Search for a target effective electron mass among crystals of space group P3m1

We sought the crystal among 13 crystals of space group P3m1 whose effective electron mass is 0.122 mₑ, within 0.010 mₑ. The effective electron mass was calculated for one candidate at a time with PBEsol in the unnamed plane-wave code.

Previous calculations give the minimum direct gap of all candidates. They are summarised in the table that follows.

```
candidate     minimum direct gap (eV)
YGa2In3N6                       0.816
HfSiGe2O8                       3.215
MgZn2O3                         1.222
Al5InP6                         1.627
LiCuHBr                         1.535
AgGaS2                          1.069
Al2InAsP2                       1.604
Zn3CdSe2S2                      1.242
AlGa5As2P4                      0.881
Zn2Pb2TeSe2S                    1.202
YGa2InN4                        0.776
AlGaBP3                         1.067
SiGe2PbO8                       1.252
```

Among crystals of space group P3m1, a larger minimum direct gap mostly goes with a larger effective electron mass, according to earlier results. We use this to guide the search.

AlGa5As2P4 was calculated first and gave an effective electron mass of 0.222 mₑ.

To lower the result, the next candidate needed a smaller minimum direct gap. YGa2InN4, with 0.776 eV, gave 0.129 mₑ.

It is therefore the crystal that was looked for. The search required two runs.